Selecting among crystals of four elements by effective electron mass

Among 12 crystals of four elements, one is to be found whose effective electron mass equals 0.60 mₑ within a tolerance of 0.02 mₑ. The candidates are calculated one after another, with LDA in GPAW. The geometries were taken from an earlier relaxation carried out with HSE06. For each candidate, the minimum direct gap has been calculated previously. These values are collected in the table.

| candidate | minimum direct gap (eV) |
|---|---|
| Au2SiPbS4 (I222) | 1.5 |
| Li8SiSnO8 (Amm2) | 3.4 |
| Li8TiSnO8 (Amm2) | 3.5 |
| AlGa2As2P (Imm2) | 1.2 |
| RbGaSbH (P3m1) | 0.5 |
| BaSrPb2O6 (Imm2) | 0.4 |
| SrAgBiSe3 (P2_1/m) | 0.7 |
| Li2InBS4 (I-4) | 2.9 |
| Li8SnPbO8 (Amm2) | 2.0 |
| CaAu2SiS4 (I222) | 2.2 |
| Mg5HgSe2S4 (P3m1) | 1.2 |
| Li8ZrSnO8 (Amm2) | 3.3 |

The selection is guided by earlier results for crystals of four elements, in which a larger minimum direct gap mostly accompanies a larger effective electron mass.

Li2InBS4 is calculated first. The result is 0.38 mₑ.

A value below the target calls for a crystal with a larger minimum direct gap. The choice falls on Li8TiSnO8 (3.5 eV), which yields 0.75 mₑ.

If the last two results are joined by a straight line, the target corresponds to a minimum direct gap of roughly 3.3 eV. Among those not yet calculated, Li8ZrSnO8 (3.3 eV) is nearest, and the result is 0.68 mₑ.

On the basis of the results obtained and the rule used to guide the search, the required crystal is expected to have a minimum direct gap between 2.9 eV and 3.3 eV. None of the candidates not yet calculated falls within this interval. The closest value found is that of Li8ZrSnO8, 0.68 mₑ, and the search is therefore ended after three runs.